**Which of the crystals of three elements has the wanted density**

Here is how I searched 14 crystals of three elements for a density of 14.4 g/cm³, within 0.4 g/cm³. The runs used LDA in GPAW, one candidate at a time.

For guidance I used the mean atomic mass, which is known for all of them:

```
candidate,mean atomic mass (u)
Ru2Bi2O7 (Fd-3m),66.55
Zr5Te2Se2 (C2/m),96.58
MnGa2Co (Heusler),63.33
NbRhIr2 (P4/mmm),145.06
MgAgSb (half-Heusler),84.64
Na2Ca3Te4 (P-43m),75.18
SrZrN2 (R-3m),51.71
Ga3SbAs2 (I-4m2),80.13
AlIn2N3 (P3m1),49.77
Ge2PbC (P3m1),91.12
YGaN2 (R-3m),46.66
GaBP2 (R3m),35.62
Os4Si3Ge (R3),114.73
Ti3NbSi4 (Pmmm),43.61
```

I chose by mean atomic mass. In earlier results for crystals of three elements, crystals with a higher mean atomic mass mostly have a higher density.

1. Ti3NbSi4 came first, with a result of 5.1 g/cm³.
2. That falls short. A crystal with a higher mean atomic mass should help, so I ran Os4Si3Ge, whose mean atomic mass is 114.73 u. It gave 14.2 g/cm³.

That matches 14.4 g/cm³ within the tolerance. This is the one. It took two runs.